The biaxial strain in the (100) plane at which the mean nearest-neighbour distance of Mg3Zn5O8 (Cm) reaches 1.955 Å, within 0.001 Å, is determined from calculations with PBEsol in VASP. The settings accessible to the calculations are restricted to -2.25, -1.5, -0.75 and 0 %.

At 0 %, a value of 1.971 Å is obtained.
The last value was found to be too high. This points to the side of −1.5 %, because stretching a crystal usually moves its atoms apart, and a value of 1.960 Å was obtained with that setting.
The last two runs define a straight line that meets the target near −2.18 %. The closest setting that can be used is −2.25 %, which gives 1.955 Å.
This is within the tolerance of the target, 1.955 Å, and the search was ended after three runs.

A complete list of the runs, arranged in the sequence in which they were carried out, is given in the table below.

| strain (%) | mean nearest-neighbour distance (Å) |
|---|---|
| 0 | 1.971 |
| −1.5 | 1.960 |
| −2.25 | 1.955 |